### Screening elemental crystals for transverse speed of sound

Among 13 elemental crystals, one with a transverse speed of sound of 2.6 km/s within 0.2 km/s is sought. Candidates are calculated one after another using r2SCAN in VASP. Values of mean nearest-neighbour distance for the candidates, obtained in earlier calculations, are collected in the table below.

| candidate | mean nearest-neighbour distance (Å) |
|---|---|
| La (P6_3/mmc) | 3.72 |
| Sb (bcc) | 3.27 |
| Si (diamond) | 2.36 |
| Si (Pm-3m) | 2.52 |
| Ir (R-3m) | 2.71 |
| C (R-3) | 1.49 |
| Ba (bcc) | 4.38 |
| Ge (P4_32_12) | 2.49 |
| Mn (fcc) | 2.45 |
| Si (Cmcm) | 2.34 |
| Co (hcp) | 2.46 |
| Pd (hcp) | 2.74 |
| Fe (bcc) | 2.48 |

The choice of candidates rests on a trend seen in earlier results for elemental crystals, where a larger mean nearest-neighbour distance mostly comes with a lower transverse speed of sound. For the first candidate, Mn, the calculation gives 4.0 km/s. The value lies above the target. The search therefore moves to Pd, with a larger mean nearest-neighbour distance of 2.74 Å, and obtains 1.6 km/s. A straight line through the last two results places the target at a mean nearest-neighbour distance of about 2.62 Å. Of the remaining candidates, Ir comes closest (2.71 Å) and gives 2.9 km/s. The search ended without a match. The results so far and the rule that guided the search place the wanted crystal at a mean nearest-neighbour distance between 2.71 Å and 2.74 Å, but none of the untried candidates lies in that range. The closest result was that of Ir, at 2.9 km/s.